The aim is to find, among 10 films that contain germanium, a crystal whose net spin moment per atom is 0.457 μB to within 0.010 μB. The net spin moment per atom was computed with r2SCAN in the unnamed plane-wave code, one candidate at a time. All structures were taken from an earlier relaxation with PBE.

The following table lists the density of states near the Fermi level of each candidate, taken from earlier calculations.

<table>
<tr><th>candidate</th><th>crystal structure</th><th>film</th><th>DOS within 0.2 eV of the Fermi level (states/eV per atom)</th></tr>
<tr><td>VNi2Pd2Si2Ge(010)</td><td>–</td><td>12 Å, V at the surface</td><td>0.47</td></tr>
<tr><td>FeGe(001)</td><td>P2_13</td><td>9.3 Å</td><td>0.64</td></tr>
<tr><td>NbMnGe4(100)</td><td>–</td><td>8 Å, Ge at the surface</td><td>0.56</td></tr>
<tr><td>Ti3TlAg2Ge3(10-10)</td><td>–</td><td>12 Å, Tl at the surface</td><td>0.53</td></tr>
<tr><td>TiNi4Si2Ge(010)</td><td>–</td><td>12 Å, Ti at the surface</td><td>0.45</td></tr>
<tr><td>NbMnSi2Ge2(100)</td><td>–</td><td>8 Å, Si at the surface</td><td>0.44</td></tr>
<tr><td>TiAgGe(10-10)</td><td>–</td><td>12 Å, Ag at the surface</td><td>0.44</td></tr>
<tr><td>NbMnGe2Sn2(100)</td><td>–</td><td>8 Å, Sn at the surface</td><td>0.64</td></tr>
<tr><td>Ti3ZnAg2Ge3(10-10)</td><td>–</td><td>12 Å, Zn at the surface</td><td>0.50</td></tr>
<tr><td>Ni6PtGe(111)</td><td>–</td><td>8 Å, Ge at the surface</td><td>0.83</td></tr>
</table>

In earlier results for films that contain germanium, the density of states near the Fermi level and the net spin moment per atom mostly rise together, so that a higher density of states near the Fermi level goes with a larger net spin moment per atom. We use this to pick candidates.

A first calculation for NbMnSi2Ge2(100) gives 0.401 μB.

The result falls short of the target, which points to a crystal with a higher density of states near the Fermi level. For VNi2Pd2Si2Ge(010), with 0.47 states/eV per atom, the value is 0.411 μB.

This is too low, so the next candidate should have a higher density of states near the Fermi level. We chose Ti3ZnAg2Ge3(10-10), with a density of states near the Fermi level of 0.50 states/eV per atom, which gives 0.221 μB.

The result for Ti3ZnAg2Ge3(10-10) moved away from the target, against the rule of thumb, so the density of states near the Fermi level is not all that matters here. The search continues nonetheless. Since the result is too low, we moved to a higher density of states near the Fermi level and calculated NbMnGe2Sn2(100) (0.64 states/eV per atom), obtaining 0.458 μB.

That matches the target of 0.457 μB, so this is the crystal sought, found after four runs.